Which of 10 crystals that contain fluorine has a density of 4.282 g/cm³, within 0.100 g/cm³? The density is calculated with PET-MAD-S 1.6 in UPET, one candidate at a time.

Known values of the mean atomic mass are given for all candidates in the following table.

| candidate | mean atomic mass (u) |
|---|---|
| NaMgF3 (Cmcm) | 20.9 |
| MgCuH3F (Amm2) | 18.3 |
| MgAuF3 (cubic perovskite) | 55.7 |
| Cs2LiGaH4F2 (C2/m) | 38.5 |
| AlCuNF (P3m1) | 30.9 |
| MgCdH3F (Amm2) | 26.5 |
| Li3AgAuF5 (Imm2) | 42.1 |
| Cs2HgBiF6 (Fm-3m) | 78.9 |
| Cd2SnF6 (Cmmm) | 50.8 |
| SrClF (P4/nmm) | 47.4 |

In earlier results for crystals that contain fluorine, the mean atomic mass and the density mostly rise together: a higher mean atomic mass is accompanied by a higher density. The choice of candidates follows this trend.

1. The search is begun with AlCuNF, for which 4.414 g/cm³ is obtained.
2. As the value lies above the target, NaMgF3 is selected, having a lower mean atomic mass of 20.9 u. It gives 3.189 g/cm³.
3. A straight line through the last two results puts the target at a mean atomic mass of about 29.8 u. Of the remaining candidates, MgCdH3F comes nearest (26.5 u) and gives 3.821 g/cm³.

On the basis of the results obtained and the rule by which the search was guided, the wanted crystal is expected to have a mean atomic mass between 26.5 u and 30.9 u. No untried candidate falls within this range, and the search is therefore closed without a match. The closest result, 4.414 g/cm³, was obtained for AlCuNF.